Tuning the maximum gap near the Fermi level of AlGa3O6 (R3) through the share of Ga replaced by Ge

Our aim is to find the share of Ga replaced by Ge at which AlGa3O6 (R3) has a maximum gap near the Fermi level of 3.2 eV, within 0.2 eV. To this end we carry out a series of r2SCAN calculations in VASP 6.6.1. In answering this, we are restricted to the settings at which a run can be made, namely 0, 4.76, 8.33 and 16.67 %.

We begin at 0 %, where the calculation yields 4.2 eV. A value that is too high at an end of the range tells us which way to go, since settings exist on one side only. The next step is 4.76 %, and this run gives 4.0 eV. We are moving in the right direction but have not gone far enough. Continuing to 8.33 %, we obtain 3.6 eV. Since the last step helped but did not reach the target, we go further, to 16.67 %, where the calculation gives 2.6 eV. The target of 3.2 eV falls between the results for 8.33 % and 16.67 %, two adjacent settings, and neither is close enough to count. We therefore report the closer one, 8.33 %, with 3.6 eV, and note that a linear estimate puts the target at about 11.7 %.